Finding the biaxial strain in the (0001) plane at which Mg2Zn3Hg3S8 (P3m1) reaches a target in-plane stress

Exercise: at which biaxial strain in the (0001) plane does the in-plane stress of Mg2Zn3Hg3S8 (P3m1) reach −1.1 GPa, within 0.2 GPa? Calculations with MACE-MPA-0 in MACE 0.3.16 answer this. Runs are possible only at -2, -1, +1 and +2 %.

Start at +2 %: the result is 1.8 GPa. With the value too high and given that more stretching needs more tensile stress, the search moves to +1 %. Result: 0.9 GPa. Drawing a straight line through the last two points puts the target near −1.2 %. We run the nearest setting, −1 %, and get −1.0 GPa. The result meets the target −1.1 GPa within the tolerance, so no further run is needed.